### Locating a target substitution energy among lead-doped crystals

A crystal with a substitution energy of 5.056 eV, within 0.200 eV, was searched for among 12 lead-doped crystals. To this end, the substitution energy was computed with MACE, using MACE-MPA-0, for one candidate at a time. For each candidate, the distance to the site's neighbours obtained in earlier calculations is summarized in the table below.

```
candidate  crystal structure                             defect  mean distance to neighbours (Å)
HfTi2CN2              I4/mmm         Pb-doped, cell of 30 atoms                             2.38
GaBN2                   P3m1         Pb-doped, cell of 48 atoms                             2.13
Mg5Al3                  Amm2         Pb-doped, cell of 64 atoms                             3.16
ZrTiN2                P4/mmm         Pb-doped, cell of 32 atoms                             2.44
Fe6Ge2B                P-62m         Pb-doped, cell of 27 atoms                             2.64
Ga4Se3S                    –  Pb-doped, sheet, cell of 32 atoms                             2.74
Ga2InN3               P6_3mc         Pb-doped, cell of 36 atoms                             2.22
Ni3Sn               P6_3/mmc         Pb-doped, cell of 24 atoms                             2.70
TaNbMo2P4               Amm2         Pb-doped, cell of 24 atoms                             2.67
CaAl2Si2               P-3m1         Pb-doped, cell of 30 atoms                             2.72
InN              zinc blende         Pb-doped, cell of 32 atoms                             2.30
Mg2AgPd               P4/mmm         Pb-doped, cell of 32 atoms                             3.14
```

Among lead-doped crystals, a larger distance to the site's neighbours has been found in earlier results to go mostly with a lower substitution energy, and the selection was guided accordingly.

1. The calculation for Pb-doped Ga2InN3, chosen as the first candidate, yielded 1.940 eV.
2. Since the value fell short of the target, Pb-doped GaBN2, with a smaller distance to the site's neighbours of 2.13 Å, was calculated next, yielding 4.976 eV.

This crystal is therefore the one that was sought, and the search was ended.